# Search among crystals that contain sulfur for a target effective hole mass

This search looked among 9 crystals that contain sulfur for one with an effective hole mass of 0.640 mₑ, within 0.010 mₑ. Candidates were calculated one after another using PBE+D3(BJ) in GPAW. The structures used here had first been relaxed with PBEsol.

For each candidate, the band gap from earlier calculations is given here.

```
candidate    structure  band gap (eV)
Li8SeS3          Pm-3m           4.04
AlGaIn2SeS3         Pm           1.21
MgPbS2            Pmmn           1.11
GaInCu2S4          I-4           0.46
Sb2SeSI2        Pmn2_1           1.23
MgZn2CdS4         P3m1           1.71
Zn2GaCuS4        I-42m           1.35
Zn3Sb2S2Cl8       C2/m           2.57
Ga2HgS4            I-4           1.75
```

The choice of the next candidate was guided by earlier results for crystals that contain sulfur: in these, a larger band gap was mostly found together with a larger effective hole mass.

The first candidate was MgPbS2, with an effective hole mass of 0.388 mₑ.

Being too low, this pointed to a crystal with a larger band gap. The choice was Ga2HgS4, with 1.75 eV, and it gave 0.400 mₑ.

This was too low, so a crystal with a larger band gap came next: Zn3Sb2S2Cl8, with a band gap of 2.57 eV. It gave 1.473 mₑ.

The search ended without a match. Based on the results obtained and the rule that guided the search, the wanted crystal was expected to have a band gap between 1.75 eV and 2.57 eV, but none of the untried candidates fell in that range. The closest result was that of Ga2HgS4, at 0.400 mₑ.